The question is at what pressure the volume per atom of HfCo2Si2 (I4/mmm) reaches 12.78 Å³, to within 0.05 Å³. It is answered by calculations with PET-MAD-S 1.6 in UPET 0.3.1. Only 0, 4, 8, 12 and 16 GPa are on offer as run settings.

First run at 0 GPa: 13.07 Å³. Current result too high. Physically, pressure lowers the volume per atom. That points towards 8 GPa, which returns 12.57 Å³. On a straight line through the last two results, the target would lie at about 4.6 GPa. The nearest setting to hand is 4 GPa. It gives 12.80 Å³. This meets the target of 12.78 Å³ to within the tolerance, and the search ends.